Searching among crystals of space group Amm2 that contain chlorine for a wanted band gap

Which of 13 crystals of space group Amm2 that contain chlorine has a band gap of 1.902 eV, within 0.100 eV? To find out, the band gap is calculated for one candidate at a time with rev-vdW-DF2 in VASP.

The formation energy of every candidate is already known from earlier calculations, as the following table shows.

```
candidate  formation energy (eV/atom)
Ag2ICl                         −0.402
ZnNiN2Cl2                       0.177
Na2ICl                         −1.643
Ru2Br3Cl3                      −0.623
Li2ICl                         −1.631
Ru2I3Cl3                       −0.536
Co2Br5Cl                       −0.643
Co2BrCl5                       −0.748
Ti2I3Cl3                       −1.456
Au2ICl                         −0.017
K2ICl                          −1.846
NaInBrCl                       −1.328
KInBrCl                        −1.446
```

The choice of candidates is guided by what earlier results show for crystals of space group Amm2 that contain chlorine, namely that those with a higher formation energy mostly have a smaller band gap.

We start with Ag2ICl, for which the calculation gives 0.000 eV.

That result is too low, so a crystal with a lower formation energy comes next: NaInBrCl, whose formation energy is −1.328 eV/atom. It gives 1.910 eV.

This is within the tolerance around the target of 1.902 eV, so the crystal sought has been found.